Using mBJ in VASP 6.6.1, we searched among 11 crystals that contain aluminium for one whose minimum direct gap is 7.2 eV, allowing a deviation of 0.3 eV, and calculated the candidates one by one. Structural relaxation had already been carried out with PBE before these values were calculated.

Below, each candidate appears with its mean atomic mass, which was available from the outset.

| candidate | mean atomic mass (u) |
|---|---|
| AlGaIn2Sb4 (Pm) | 101.7 |
| AlGaO3 (R32) | 28.9 |
| Sc2AlInN4 (Pmmm) | 36.0 |
| AlGaIn2N4 (I-42m) | 47.8 |
| Al4As3P (I-42m) | 45.5 |
| InAlN2 (R-3m) | 42.5 |
| Rb6AlGaO6 (Cm) | 50.4 |
| Al2GaIn2P5 (Cm) | 50.8 |
| AlIn3As4 (Amm2) | 83.9 |
| AlBO3 (R-3c) | 17.2 |
| Al2Ga3N5 (I-4m2) | 33.3 |

Among crystals that contain aluminium, a higher mean atomic mass has generally gone together with a smaller minimum direct gap in earlier results, so the search was steered accordingly. The search opened with AlIn3As4, which gave 0.7 eV. This is too low, so we turned next to a crystal with a lower mean atomic mass, namely AlBO3, whose mean atomic mass is 17.2 u. It gave 7.9 eV. A linear estimate from the latest two points places the target at a mean atomic mass of about 23.7 u, and AlGaO3, whose mean atomic mass of 28.9 u is closest among those left, gave 5.8 eV. No crystal matching the target of 7.2 eV was found. According to the rule that steered the search and the values computed so far, the wanted crystal would have a mean atomic mass somewhere between 17.2 u and 28.9 u, and the untried candidates all lie outside this window. The result closest to it was AlBO3's, at 7.9 eV, after three runs in all.